**Crystals of space group R-3m: selection by Debye temperature**

Among 11 crystals of space group R-3m, we look for one with a Debye temperature of 477.9 K ± 20.0 K. Candidates are calculated one by one with WC in SIESTA.

Earlier calculations give the mean nearest-neighbour distance of each candidate:

```
candidate  mean nearest-neighbour distance (Å)
TiCuO2                                   1.910
In2BrCl                                  3.168
NaYS2                                    2.773
Sn2SeS3                                  2.620
CoCu                                     2.466
BaPbF6                                   2.196
Na4HgAs2                                 2.778
MgGeN2                                   2.102
MgSnN2                                   2.250
RbYS2                                    2.883
Tl2BrCl                                  3.201
```

In earlier results for crystals of space group R-3m, mean nearest-neighbour distances and Debye temperatures mostly move in opposite directions. A larger mean nearest-neighbour distance thus suggests a lower Debye temperature. The search starts with MgSnN2, which gives 647.3 K. Too high, so next a crystal with a larger mean nearest-neighbour distance: Sn2SeS3, at 2.620 Å. It gives 260.6 K. A linear estimate puts the target at a mean nearest-neighbour distance of about 2.412 Å. CoCu, at 2.466 Å, is the nearest remaining candidate and gives 446.1 K. All three runs are done, and none gives the wanted crystal. By the search rule and the results, its mean nearest-neighbour distance should be between 2.250 Å and 2.466 Å, but no untried candidate falls there. The closest result was 446.1 K, for CoCu.